### Which of the crystals of space group P-3m1 has the wanted density

The task is to find, among 12 crystals of space group P-3m1, one with a density of 5.411 g/cm³, to within 0.200 g/cm³. Each candidate is calculated separately with PET-OMAD-S in UPET. The table below lists each candidate with its mean atomic mass, which is known in advance.

```
candidate,mean atomic mass (u)
SrCu2As2,72.9
Hf4Mo2BN,116.3
Ge3SeS2,60.2
CuAuSn2,124.5
CdPb2Te2S,135.7
Al2CuAg,56.3
Co2PdSi6,43.6
GaIn2Se3,89.4
Al3Rh2Ru,64.6
HfCu2P2,73.5
Ge3Te2Se,92.0
Ru2SiGe,75.7
```

For crystals of space group P-3m1, previous results suggest a simple guide: where the mean atomic mass is higher, the density is mostly higher as well. The candidates are picked with this in mind.

1. For Ru2SiGe, the first candidate, the calculated density is 9.755 g/cm³.
2. Since the result lies above the target, we turn to a crystal with a lower mean atomic mass. This is Co2PdSi6, at 43.6 u, and it gives 5.385 g/cm³.

This crystal is the one that was looked for, so the search ends here.